## Search over pressure for a target minimum direct gap in Sc2SeO2 (I4/mmm)

For Sc2SeO2 (I4/mmm), we look for the pressure that gives a minimum direct gap of 3.22 eV within 0.01 eV, using HSE06 calculations in the unnamed plane-wave code. We take the crystal structures as relaxed with PBEsol and do not relax them again. We restrict the calculations to the settings 0, 5, 10 and 15 GPa, since the setup admits no others.

We start at 0 GPa and obtain 3.15 eV. The first run uses the outermost setting and returns a value that is too low, so every remaining candidate lies on one side of it. The next run uses 10 GPa and gives 3.26 eV.

Drawing a straight line through the last two results, we expect the target at about 6.4 GPa. The run at 5 GPa, the nearest setting, yields 3.22 eV. The value falls within the tolerance. We stop the search.

The table that follows gives the complete list of runs, ordered as we perform them.

| pressure (GPa) | minimum direct gap (eV) |
|---|---|
| 0 | 3.15 |
| 10 | 3.26 |
| 5 | 3.22 |